This section describes a search among 9 crystals that contain germanium for a band gap of 2.9 eV, within a tolerance of 0.1 eV. Each candidate was calculated in turn with WC as implemented in Quantum ESPRESSO. All structures were taken from an earlier relaxation with r2SCAN. For all candidates, the mean atomic mass is already known. The values are given in the following table.

```
candidate,structure,mean atomic mass (u)
Ge4SnC,P3m1,70.21
GeN2,Pa-3,33.55
VW2Si4Ge2,C2/m,75.14
Ge2SiN4,P2_1/m,32.77
Ge6Te5Se,Cm,96.06
SiGeO4,P2_1/c,27.45
GeSn3Pb4,P2,157.19
Mg2Ge2Te3Se3,Cm,81.36
Cs3AuGe4,Pmmn,110.78
```

Earlier results for crystals that contain germanium show that those with a higher mean atomic mass mostly have a smaller band gap. We use this to guide the choice of candidates. Starting with Mg2Ge2Te3Se3, we obtain a band gap of 0.0 eV. This is below the target, so we turned to SiGeO4, whose mean atomic mass of 27.45 u is lower. Its result is 3.1 eV. The linear estimate based on the last two results is a mean atomic mass of about 30.93 u. We therefore calculated Ge2SiN4, whose mean atomic mass of 32.77 u is the closest among those left, and obtained 2.9 eV. This crystal satisfies the target of 2.9 eV, which ends the search.